## Selection of a crystal with a target effective hole mass from crystals of three elements

Calculations with PBEsol in VASP were performed for one candidate at a time, in order to identify among 11 crystals of three elements one whose effective hole mass is 0.634 mₑ, within 0.020 mₑ.

The minimum direct gap of each candidate, as known from earlier calculations, is listed in the following table.

```
candidate	structure	minimum direct gap (eV)
CsZnAs	P-6m2	0.428
Hg2IF	I4mm	2.605
ZnPbS2	P-4m2	1.506
Al2AsP	P-4m2	1.320
TiSi3O8	Cmmm	1.707
CaZn3S4	P3m1	1.935
RbSnAs	P6_3mc	0.468
GaInTe5	I-4	0.773
YInN2	I4_1/amd	1.411
HfNiGe	half-Heusler	1.200
Zn5Se4S	I-4m2	1.345
```

For crystals of three elements, earlier results indicate that the effective hole mass is mostly larger where the minimum direct gap is larger. This was taken into account when the candidates were chosen.

The first candidate is HfNiGe, whose effective hole mass was calculated as 0.531 mₑ. As the value fell short of the target, Zn5Se4S, whose minimum direct gap is larger at 1.345 eV, was calculated next and gave 0.245 mₑ. The calculation for Zn5Se4S contradicted the rule of thumb by moving away from the target. Other factors besides the minimum direct gap are therefore involved, and the search was continued. As the value fell short of the target, TiSi3O8, whose minimum direct gap is larger at 1.707 eV, was calculated next and gave 1.496 mₑ. A straight line through the last two results indicates a minimum direct gap near 1.458 eV. Among those left, YInN2 (1.411 eV) is nearest and gave 0.625 mₑ. The calculation for YInN2 gave 0.625 mₑ, which satisfies the target of 0.634 mₑ, after four runs in total.